### Protocol: the pressure needed for a target lattice parameter a of CaSi (Cmcm)

Aim: the pressure that brings the lattice parameter a of CaSi (Cmcm) to 4.37 Å, within 0.01 Å. Method: PBEsol in the unnamed plane-wave code. My calculations are restricted to the settings 0, 2, 4, 6 and 8 GPa, so I cannot evaluate any value in between.

I begin with a run at 0 GPa and obtain 4.47 Å. The last run left the value too high. Given that pressure usually shortens the lattice parameters, the next setting should be 2 GPa. With it I get 4.42 Å. Drawing a straight line through the last two runs puts the target at roughly 4.0 GPa. I take 4 GPa, the nearest available, and get 4.37 Å. This is close enough to 4.37 Å, so no further run is needed.

Below, the runs described in this protocol are given in the order in which I made them.

```
pressure (GPa)  a (Å)
0                4.47
2                4.42
4                4.37
```